# Search among crystals of two elements for a target minimum direct gap

The question addressed was which of 13 crystals of two elements would have a minimum direct gap of 4.005 eV with a tolerance of 0.300 eV. Calculations with G0W0@PBE in VASP were performed on one candidate at a time. Before these calculations, the structures were relaxed with PBEsol.

Values of the mean atomic mass, already known for every candidate, are given in the table below.

```
candidate	structure	mean atomic mass (u)
Al2O3	C2/m	20.4
Rb2O	antifluorite	62.3
TiO2	P4_2/nmc	26.6
SiC	wurtzite	20.0
PtS	P4_2/mmc	113.6
KF	rock salt	29.0
SiO2	P3_221	20.0
Si2Ge	C2/m	42.9
Si5Ge3	Pmm2	44.8
MgSe	NiAs type	51.6
CrSi2	P6_422	36.1
MgCl2	Pnnm	31.7
SrTe2	I4/mcm	114.3
```

In earlier results for crystals of two elements, crystals whose mean atomic mass was higher mostly had a smaller minimum direct gap. Candidates were chosen with this in mind.

CrSi2 was calculated first, and its minimum direct gap was found to be 0.678 eV. To raise the result, a candidate with a lower mean atomic mass was selected, namely SiC (20.0 u). It gave 4.987 eV. By a linear estimate from the two latest results, the target corresponds to a mean atomic mass of about 23.7 u. The closest remaining candidate, TiO2 at 26.6 u, yielded 3.888 eV. This result identified the crystal that had been sought, after three runs.